The aim here is to find the biaxial strain in the (10-10) plane at which SiC (P3m1) has a mean nearest-neighbour distance of 1.872 Å, within 0.002 Å. The calculations use PBE in GPAW. The available runs cover -2, -1, 0, +1 and +2 %, and nothing in between or beyond.

A first calculation at 0 % comes out at 1.898 Å. So far the result is too high. We know that stretching a crystal usually moves its atoms apart, so the search moves to −1 %. That run gives 1.886 Å. Going by a straight line through the last two runs, the target should be at about −2.2 %. Running at the nearest setting, −2 %, gives 1.873 Å. It is within the tolerance, so the search is done after three runs.